For Ba3Ti2TaO9 (P4/mmm), which pressure gives a lattice parameter c of 11.922 Å, within 0.010 Å? I find out by running PBEsol calculations in VASP. For this exercise, runs are possible at 0, 3, 6 and 9 GPa only.

The first calculation is at 0 GPa. It gives 12.063 Å. The current result is too high. I use the fact that pressure usually shortens the lattice parameters to choose the side, and run 6 GPa. The result is 11.920 Å. Close enough: the search finishes here, after two runs in total.